To find at which biaxial strain in the (001) plane the density of Pt2Mo (Immm) comes to 18.29 g/cm³, within 0.04 g/cm³, we ran calculations with MEAM in LAMMPS 22 Jul 2025. Calculations can be run only at the following settings: -1.2, 0, +1.2 and +2.4 %.

The search begins at 0 %. The result is 18.08 g/cm³.

So far the result is too low. It is known that stretching a crystal usually lowers its density, and this points to -1.2 % as the next setting. That run gives 18.29 g/cm³. This is within the tolerance, so the search ends here after two runs.